### Exercise: setting the mean nearest-neighbour distance of Mg2GaAgSe4 (Pmn2_1) by changing the biaxial strain in the (010) plane

In this exercise, we look for the biaxial strain in the (010) plane at which Mg2GaAgSe4 (Pmn2_1) has a mean nearest-neighbour distance of 2.487 Å, to within 0.001 Å. The calculations use LDA in SIESTA. In this exercise, calculations are limited to 0, +1.2, +2.4 and +3.6 %.

The first run, at 0 %, gives 2.471 Å. So far the value is too low. Since stretching a crystal usually moves its atoms apart, the next run uses +1.2 %, which gives 2.478 Å.

The linear estimate from the last two runs is about +2.7 %. Of the available settings, +2.4 % is nearest. It gives 2.487 Å. The result is within the tolerance, and the search is finished after three runs.

Here are all of these runs together, in the order we carried them out.

| strain (%) | mean nearest-neighbour distance (Å) |
|---|---|
| 0 | 2.471 |
| 1.2 | 2.478 |
| 2.4 | 2.487 |